The task was to set the strain along [0001] under uniaxial stress so that Al3AsP2 (P3m1) had a uniaxial stress of −1.09 GPa, within 0.20 GPa. Calculations with MS2 in GPAW answered it. The answer had to come from runs at -1.5, -0.75, +0.75 and +1.5 %. Those were the only settings allowed.

The search began at +1.5 %, which gave 2.31 GPa. So far the result was too high. It is known that more stretching needs more tensile stress. That pointed to +0.75 % as the next setting. The run gave 1.16 GPa. From the last two runs, a straight line gave about −0.72 %. We took −0.75 %, the closest available. It gave −1.16 GPa. This lay within the tolerance of the target, so we stopped.